Here is how I found the strain along [0001] under uniaxial stress at which Al2Cu2Au3Pd2 (P3m1) has a mean nearest-neighbour distance of 2.5828 Å, to within 0.0009 Å. All runs were done with PBEsol in GPAW 26.7.0. I should add that I can only run the calculations at -0.75, 0, +0.75 and +1.5 % and at nothing in between.

The first setting was 0 %, with a result of 2.5773 Å. Since the value was too low and stretching a crystal usually moves its atoms apart, the sensible next step was +1.5 %. It gave 2.5868 Å. From a linear estimate based on the last two runs, the target should lie near +0.87 %, so I went to the nearest available setting, +0.75 %, and got 2.5823 Å. Since this lies within the tolerance, the search was complete after three runs.

For reference, the table below lists every run from above in the order it was done.

| strain (%) | mean nearest-neighbour distance (Å) |
|---|---|
| 0 | 2.5773 |
| 1.5 | 2.5868 |
| 0.75 | 2.5823 |